The question is which biaxial strain in the (001) plane gives LiHO (P4/nmm) a band gap of 4.992 eV, allowing 0.010 eV. It is settled by r2SCAN+D4 calculations in VASP 6.6.1. Calculations are available only at the following settings: -2, -1, 0, +1 and +2 %.

At 0 %, the starting point, the result is 4.918 eV. Since one run cannot show the direction, a second is made at -1 % after this low value. It returns 4.970 eV. The last step went the right way but not far enough, so the next run goes further, to -2 %. It gives 5.025 eV. The target of 4.992 eV lies between the results for the neighbouring settings -2 % and -1 %, but neither result is within the tolerance. The closest is -1 %, with 4.970 eV. A straight line between the two results reaches the target at about -1.4 %.